Among 12 crystals of two elements, one with a longitudinal speed of sound of 8.065 km/s to within 0.200 km/s was sought. Candidates were calculated one at a time with MACE-MPA-0+D3(BJ) in MACE 0.3.16. Each candidate's volume per atom has been obtained in earlier calculations. The values are summarised in the following table.

| candidate | structure | volume per atom (Å³) |
|---|---|---|
| HfO2 | P2_1/c | 11.57 |
| SnC | zinc blende | 15.75 |
| GeO2 | rutile | 9.56 |
| InAs | wurtzite | 28.76 |
| HfO2 | rutile | 12.57 |
| InSb | zinc blende | 34.75 |
| B2S3 | P3_121 | 17.83 |
| ZnTe | wurtzite | 28.70 |
| AlAs | zinc blende | 22.76 |
| NbN | I4_1md | 10.79 |
| ZnO | zinc blende | 12.16 |
| InSb | wurtzite | 34.71 |

Earlier results for crystals of two elements show that those with a larger volume per atom mostly have a lower longitudinal speed of sound. This trend guided the choice of candidates.

1. The search opens with ZnTe, whose longitudinal speed of sound comes out at 3.734 km/s.
2. Below target. Next is GeO2, chosen for its smaller volume per atom (9.56 Å³), with the result 8.069 km/s.

Hence this crystal is the one being looked for, and no further candidates need to be examined.